There are 8 films with (110) faces that contain cobalt to choose from. We want a work function of 4.635 eV, with a tolerance of 0.020 eV. CP2K computes one candidate at a time with LDA. Earlier calculations give the mean nearest-neighbour distance of each candidate. The table lists these values.

```
candidate	crystal structure	film	mean nearest-neighbour distance (Å)
CoSi2(110)	fluorite	3.8 Å	2.2520
Al5Co2(110)	–	10 Å, Co at the surface	2.3686
CoNiSi4(110)	I4_1/amd	7.6 Å	2.2769
VCoSi(110)	–	12 Å, Si at the surface	2.2506
ZnCo2Ge(110)	Heusler	6.0 Å	2.3822
Co(110)	fcc	3.7 Å	2.2836
CoNiMo2(110)	Pmmm	6.5 Å	2.5197
AlCo(110)	CsCl type	12.0 Å	2.3839
```

We limit the rule to films with (110) faces that contain cobalt. For these, earlier results show that a larger mean nearest-neighbour distance mostly means a larger work function. The next candidate is chosen accordingly.

1. We start with Co(110). The result is 4.197 eV.
2. Too low. The next candidate needs a larger mean nearest-neighbour distance. We take AlCo(110), at 2.3839 Å. The result is 5.043 eV.
3. The value is too high. We choose Al5Co2(110), whose mean nearest-neighbour distance is smaller, at 2.3686 Å. It returns 4.647 eV.

This matches the target of 4.635 eV. The crystal sought is found after three runs.